The pressure at which YNbCS (R3m) attains a density of 6.01 g/cm³, within 0.01 g/cm³, is sought through calculations with PET-MAD-S 1.6 in UPET. Results are available solely for 0, 1.5, 3 and 6 GPa.

The search starts at 0 GPa, with 5.91 g/cm³.

The value so far is too low. Since pressure raises the density, the next run uses 1.5 GPa, which gives 5.97 g/cm³.

A straight line through the last two runs reaches the target at about 2.5 GPa, and the nearest available setting, 3 GPa, gives 6.03 g/cm³.

Neither 1.5 GPa nor 3 GPa, adjacent among the available settings, gives a result within the tolerance of the target value, although the target of 6.01 g/cm³ lies between them. The best available is 3 GPa, at 6.03 g/cm³. The straight line joining the two results meets the target at about 2.5 GPa.

A complete list of the runs, in the order made, follows.

| pressure (GPa) | density (g/cm³) |
|---|---|
| 0 | 5.91 |
| 1.5 | 5.97 |
| 3 | 6.03 |